Target density search in crystals that contain carbon

Among 14 crystals that contain carbon, we look for a density of 9.071 g/cm³, to within 0.400 g/cm³, running MACE-MPA-0 in MACE 0.3.16 for one candidate after another.

Listed below: the known mean atomic mass of all candidates.

| candidate | mean atomic mass (u) |
|---|---|
| HfSiCN (P4/mmm) | 58.15 |
| TiVC2 (R-3m) | 30.71 |
| V2CN (P4/mmm) | 31.98 |
| HfNbC2 (R-3m) | 73.85 |
| GeSn2C (Pmn2_1) | 80.52 |
| Si3GeC2 (Cmc2_1) | 30.15 |
| Ge4SnC5 (I-4m2) | 46.93 |
| Ta5MoC6 (Cmmm) | 89.40 |
| LuNiBC (P4/nmm) | 64.12 |
| Si8Ge3C5 (I-4m2) | 31.41 |
| ZrHfSiC (P4/mmm) | 77.45 |
| ZrTiC2 (P4/mmm) | 40.78 |
| Hf3C2 (P6_3/mmc) | 111.90 |
| Ta6C5 (C2/m) | 104.16 |

The choice is guided by earlier results for crystals that contain carbon: where the mean atomic mass is higher, the density is mostly higher too. A first calculation, for V2CN, returns 6.032 g/cm³. With the value too low, LuNiBC is tried next for its higher mean atomic mass of 64.12 u. Result: 9.376 g/cm³. This is the crystal that was looked for. It meets 9.071 g/cm³, and the search needed two runs.